Using evGW0@r2SCAN in VASP, I compute the band gap of one candidate after another among 13 crystals of 5 elements until one is at 5.456 eV to within 0.200 eV. Before these runs, the structures were relaxed with HSE06.

The table below gives the mean atomic mass of each candidate, which I already had.

```
candidate               mean atomic mass (u)
Y2Cu2SeSO2 (Imma)                      55.99
CdCu2SnSe2S2 (Amm2)                    72.53
Zr2HfTiS4O4 (C2)                       50.09
CdCu2SiSe2S2 (Fmm2)                    61.21
Y4Cu4Se3SO4 (I4mm)                     58.92
SrCaTiPtO6 (I-4)                       46.66
Ba4ZrHfTi2O12 (I4/mmm)                 55.34
Mg4GaInAg2S8 (Amm2)                    47.12
CdCu2SnSe2S2 (C2)                      72.53
CdCu2SnSe2S2 (Pc)                      72.53
CdCu2SnSe2S2 (Fmm2)                    72.53
Na2InH4ClO4 (P4/nmm)                   22.02
ZrSiGeSnO8 (I-4m2)                     36.55
```

I go by a trend among crystals of 5 elements: a higher mean atomic mass usually comes with a smaller band gap.

Candidate 1 is CdCu2SnSe2S2 (Fmm2). Result: 0.440 eV. To bring the value up I chose ZrSiGeSnO8, whose mean atomic mass of 36.55 u is lower. Its result is 5.582 eV. This is within tolerance, so the search ends here after two runs.